To identify which of 11 crystals with the zinc-blende structure has a maximum zone-centre phonon frequency without LO shift of 259 cm⁻¹ within 10 cm⁻¹, we calculate the candidates one at a time with PET-OMat-S+D3(BJ) in UPET.

Earlier calculations provide the bulk modulus for every candidate, as the following table shows.

<table>
<tr><th>candidate</th><th>bulk modulus (GPa)</th></tr>
<tr><td>HgTe</td><td>41.13</td></tr>
<tr><td>GaAs</td><td>66.26</td></tr>
<tr><td>ZnS</td><td>76.43</td></tr>
<tr><td>AlP</td><td>87.87</td></tr>
<tr><td>InSb</td><td>38.86</td></tr>
<tr><td>ZnSe</td><td>62.98</td></tr>
<tr><td>InAs</td><td>53.97</td></tr>
<tr><td>GaSb</td><td>48.64</td></tr>
<tr><td>CdSe</td><td>49.78</td></tr>
<tr><td>GaN</td><td>174.62</td></tr>
<tr><td>ZnO</td><td>135.15</td></tr>
</table>

Among crystals with the zinc-blende structure, a higher bulk modulus mostly goes with a higher maximum zone-centre phonon frequency without LO shift in earlier results. We use this trend to choose the next candidate. A first calculation for AlP gives 443 cm⁻¹. This is too high, so we turn to a crystal with a lower bulk modulus: InSb, with 38.86 GPa, gives 168 cm⁻¹. A linear estimate from the last two points suggests a bulk modulus near 55.08 GPa. The closest remaining candidate is InAs, at 53.97 GPa, giving 209 cm⁻¹. The straight line through the last two results meets the target at a bulk modulus of about 72.40 GPa, so ZnS, with 76.43 GPa, comes next. It gives 277 cm⁻¹. The last two results place the target at a bulk modulus of about 70.48 GPa on a straight line. Nearest among the remaining crystals is GaAs (66.26 GPa), which gave 264 cm⁻¹. This crystal is the one sought, and the search ends.